The aim here is to find the pressure at which the volume per atom of Ni3Si (Cu3Au type) reaches 10.555 Å³, within 0.020 Å³. This is done with calculations using CHGNet 0.3.0 in the chgnet package. Calculations can only be carried out at the following settings: 0, 2.5, 5 and 10 GPa.

At 10 GPa, the first calculation gives 10.210 Å³.

Because pressure lowers the volume per atom, and the value at this point is too low, it makes sense to move to 5 GPa. This run gave 10.454 Å³.

A linear estimate from the last two runs gives about 2.9 GPa. The next run is therefore made at 2.5 GPa, the nearest available setting, and gives 10.566 Å³.

The result is within the tolerance, so the search is complete after three runs.